# Search over biaxial strain in its plane for a target ionisation energy of TiSn2Se6 (single layer)

The question addressed was at what biaxial strain in its plane the ionisation energy of TiSn2Se6 (single layer) would be 6.121 eV, with a tolerance of 0.020 eV. It was answered by a series of r2SCAN calculations in VASP 6.6.1. Runs were possible only at the following settings: 0, +1, +2 and +4 %.

The search began at 0 %, where the result was 6.034 eV. Since the first run already lay at an end of the range and fell below the target, the remaining choices lay on a single side. The search moved to +2 %, where the result was 6.201 eV. From a linear estimate based on the last two runs, the target was expected at about +1.0 %. The next run, at +1 %, gave 6.120 eV. The value was within the tolerance, so the search concluded after three runs.